### Locating a crystal with a set formation energy among crystals that contain tellurium

Objective: a formation energy of -0.357 eV/atom ± 0.010 eV/atom among 11 crystals that contain tellurium. Method: PET-OMat-S+D3(BJ) in UPET 0.3.1, one candidate per run.

Earlier calculations give the following values of mean nearest-neighbour distance for the candidates.

| candidate | structure | mean nearest-neighbour distance (Å) |
|---|---|---|
| Ga2TeSe | P3m1 | 2.516 |
| BiSb5Te6Se3 | Cm | 2.983 |
| BiSb3Te6 | R3m | 3.048 |
| BiSb3Te3S3 | R3m | 2.844 |
| Mg5TeSeS3 | Imm2 | 2.503 |
| Ga4Te2SeS | P3m1 | 2.498 |
| Hg6Te2Se3S | P3m1 | 2.676 |
| BiSb3Te4Se2 | Cm | 2.981 |
| Zn2CdTe3 | P3m1 | 2.665 |
| BiSbTe3 | R3m | 3.063 |
| BeCd2Te2Se | P3m1 | 2.521 |

Guiding rule, from earlier results for crystals that contain tellurium: the mean nearest-neighbour distance and the formation energy mostly rise together, so a larger mean nearest-neighbour distance points to a higher formation energy. Starting with BiSb3Te6, the calculated formation energy is -0.150 eV/atom. Too high. Moving to a smaller mean nearest-neighbour distance, BiSb3Te3S3 (2.844 Å) is calculated and yields -0.215 eV/atom. The result is too high. Zn2CdTe3, with a smaller mean nearest-neighbour distance (2.665 Å), follows and gives -0.360 eV/atom. That matches the target of -0.357 eV/atom, so this crystal is the one sought. The search is complete after three runs.